## Setting the density of states near the Fermi level of Hf4CuAu (C2/m): a search over thickness of a film with (100) faces

Calculations with PBE in GPAW determine the thickness of a film with (100) faces at which Hf4CuAu (C2/m) has a density of states near the Fermi level of 2.277 states/eV per atom, to within 0.060 states/eV per atom. The available settings are limited to 5.7, 11.4, 17.2 and 22.9 Å.

At 17.2 Å the result is 1.207 states/eV per atom. The result falls short of the target, but one point does not fix the direction. Second run at 22.9 Å: 1.033 states/eV per atom. The last change took the value away from the target. At 5.7 Å, on the other side, the result is 2.251 states/eV per atom. This meets the target of 2.277 states/eV per atom within tolerance, so no further runs are needed.